# Finding the biaxial strain in the (0001) plane that gives AlGa2InSb4 (R3m) a desired in-plane stress

At which biaxial strain in the (0001) plane does the in-plane stress of AlGa2InSb4 (R3m) come to 1.476 GPa, within a tolerance of 0.300 GPa? To answer this, a series of PET-MAD-S 1.6 calculations was run in UPET. Calculations are available only at -3, -1.5, +1.5 and +3 %, so the answer can be given only in terms of these settings.

A first calculation at -3 % gives a value of -3.244 GPa.

The value obtained so far is too low, and since more stretching needs more tensile stress, the next run was placed at +1.5 %, which gave 1.501 GPa. Since this agrees with the target of 1.476 GPa within the tolerance, no further runs are needed.